The minimum direct gap of CS2 (rutile) as a function of pressure

Calculations with mBJ, run in VASP, were set up to find the pressure at which the minimum direct gap of CS2 (rutile) reached 3.16 eV, give or take 0.02 eV. The calculations started from structures that had already been relaxed with r2SCAN+rVV10. Only a fixed set of settings was available for the simulations: 0, 0.5, 1, 1.5 and 2 GPa.

The search began at 0 GPa, which gave 3.54 eV. The first run had used the setting at one end of the range, and its value came out too high. That left only settings on one side, so the next run used 0.5 GPa, which gave 3.37 eV. Drawing a straight line through the two latest results suggested about 1.12 GPa. The nearest setting, 1 GPa, gave 3.24 eV. Fitting a straight line to the last two runs gave an estimate of about 1.31 GPa. The closest available setting was 1.5 GPa, and it yielded 3.15 eV. That settled it. The result lay within the tolerance, and four runs had been enough.